Which of 9 crystals that contain tin has a degree of spin polarisation near the Fermi level of 78 %, within 3 %? The degree of spin polarisation near the Fermi level is calculated with PBE in SIESTA, one candidate at a time. The volume per atom of each candidate is known from earlier calculations:

| candidate | structure | volume per atom (Å³) |
|---|---|---|
| Sr2IrSnO6 | P4/mmm | 13.466 |
| MnCoNiSn | F-43m | 13.954 |
| LaRu3Sn2 | P6/mmm | 20.609 |
| Ba2RuSnO6 | Fm-3m | 14.282 |
| InCoAu2Sn2 | Immm | 20.411 |
| MnCu2SnS4 | I-42m | 20.849 |
| CuSnO3 | R-3 | 11.947 |
| CuSnF6 | R-3 | 13.921 |
| Ca2RuSnO6 | I4/m | 12.596 |

For crystals that contain tin, earlier results show that the degree of spin polarisation near the Fermi level is mostly lower where the volume per atom is larger. This helps in choosing which candidate to try. For a start, Ca2RuSnO6 is taken. Its degree of spin polarisation near the Fermi level is 100 %. Too high. The search moves to a larger volume per atom and takes Ba2RuSnO6 (14.282 Å³). Its result is 80 %. Ba2RuSnO6 gives 80 %, which meets the target. The search needed two runs.